At which share of Se replaced by S would the longitudinal speed of sound of CdSe (zinc blende) come to 3.609 km/s, within 0.030 km/s? We answered this with PBEsol runs in GPAW. The available runs covered 0, 25, 50, 75 and 100 % and no other settings.

A first run at 75 % gave 4.029 km/s. The result exceeded the target. To find the direction, a second run followed at 100 %, which gave 4.208 km/s. A linear estimate from the last two runs put the target near 16 %, so we ran at 25 %, the closest setting available. It gave 3.734 km/s. From a straight line through the last two points, the target lay at about 5 %. The run at 0 %, the nearest setting, gave 3.611 km/s. This met the target of 3.609 km/s within the tolerance after four runs in total.